Task: find the strain along [100] under uniaxial stress at which Ge4Sn4Te9S3 (P1) has a minimum direct gap of 0.357 eV ± 0.010 eV, using rVV10 in the unnamed code. No setting other than -4.5, -3, -1.5 and 0 % can be run.

The run at 0 % comes first and returns 0.419 eV.

The first run used an end setting of the range and its result was too high, so only settings on one side remain. The next is -1.5 %, which gives 0.363 eV. The result is close enough to 0.357 eV, and the search ends here.